### Matching a set mean nearest-neighbour distance within crystals that contain aluminium

Which of these 14 crystals that contain aluminium has a mean nearest-neighbour distance of 2.80 Å, within 0.04 Å? We find out by calculating one candidate after another with rev-vdW-DF2 in VASP.

The table lists the known mean atomic mass of each candidate.

| candidate | structure | mean atomic mass (u) |
|---|---|---|
| Al4In2SbN5 | P3m1 | 44.1 |
| Mg2Al2Se5 | P-3m1 | 55.3 |
| Al2TeSe | P-6m2 | 65.1 |
| AlSbTe2Se | R3m | 96.6 |
| ZnAl2GeO6 | P-6m2 | 28.8 |
| Al2B4PN5 | Cm | 16.5 |
| CrAlCl6 | R3 | 36.5 |
| Al4Ni3Ag | P4/mmm | 49.0 |
| AlIn7Se8 | Cm | 91.4 |
| Al3B5N8 | Pmm2 | 15.4 |
| AlB3P2N2 | P-6m2 | 18.7 |
| AlGaB2N4 | P3m1 | 21.8 |
| AlBSbAs | R3m | 58.6 |
| AlInTeSe | P3m1 | 87.1 |

In earlier results for crystals that contain aluminium, mean atomic mass and mean nearest-neighbour distance mostly rise together: a higher mean atomic mass, a larger mean nearest-neighbour distance. That tells us where to look.

The first run, for Al2TeSe, gives 2.56 Å. Below target. Next is AlInTeSe, with a higher mean atomic mass of 87.1 u. Result: 2.66 Å. Too low, so we go to a higher mean atomic mass: AlSbTe2Se (96.6 u), which gives 2.83 Å. That fits, so the search stops with this crystal after three runs.